I searched 13 crystals that contain calcium for a Debye temperature of 279.5 K, allowing 20.0 K either way, calculating one candidate at a time with PBE in SIESTA. For reference, this table shows the mean nearest-neighbour distance of each candidate from earlier calculations.

\begin{tabular}{lrr}
\hline
candidate & structure & mean nearest-neighbour distance (Å) \\
\hline
CaO & rock salt & 2.418 \\
CaCdPCl & Pmm2 & 2.640 \\
CaLiAlAg & F-43m & 2.974 \\
CaPd5 & P6/mmm & 2.755 \\
SrCaAsBr & P4/mmm & 3.075 \\
CaTiO3 & cubic perovskite & 2.105 \\
CaCdGeSe3 & P-6 & 2.753 \\
SrCa3 & Cu3Au type & 3.934 \\
Sr2Ca2AsPBr2 & I4/mmm & 3.028 \\
Ca3P4 & Fdd2 & 2.540 \\
BaCa3 & Fm-3m & 3.868 \\
BaSrCa2F8 & P2/m & 2.419 \\
CaCuO2 & P4/mmm & 2.092 \\
\hline
\end{tabular}

I chose candidates using a trend from earlier results for crystals that contain calcium. Within this group, a larger mean nearest-neighbour distance is mostly accompanied by a lower Debye temperature.

I started with SrCaAsBr, whose Debye temperature came out as 257.6 K. That is too low, so I moved to a crystal with a smaller mean nearest-neighbour distance: Sr2Ca2AsPBr2, at 3.028 Å. It gave 272.0 K. With this result within the tolerance, the search is over after two runs, and this is the crystal I was after.